The question is at which biaxial strain in the (0001) plane the band gap of MgMoN2 (P6_3/mmc) reaches 0.533 eV, within 0.030 eV. I answered it with PBEsol calculations in VASP 6.6.1. Only the following settings are available for the runs: -2, -1, 0, +1 and +2 %.

Starting at −2 %, the run gives 0.933 eV. Too high on the first try, and that try was already at one end of the range. So the remaining candidates all lie on one side, and the next run uses −1 %, giving 0.924 eV. The last step helped but fell short, so the next run goes further, to 0 %. The result is 0.734 eV. A straight line through the last two runs reaches the target at about +1.1 %. The nearest available setting is +1 %, which gives 0.547 eV. That is within the tolerance, so the search stops here.